Problem: at which shear strain between [001] and [110] does the mean nearest-neighbour distance of Sn7C (P-43m) reach 2.486 Å, within 0.001 Å? Calculations with PET-MAD-S 1.6 in UPET 0.3.1 answer this. Runs can be carried out at 0, +1.5, +3 and +4.5 % and at no other setting.

The search begins at 0 %, where the value is 2.489 Å. The first run used a setting at one end of the range, and its value was too high. Only settings on one side remain, so the next run uses +3 %. It gives 2.483 Å. From the last two runs, a straight line puts the target near +1.5 %. Taking the closest setting, +1.5 %, gives 2.486 Å. This meets the target 2.486 Å within the tolerance. The search ends, having taken three runs.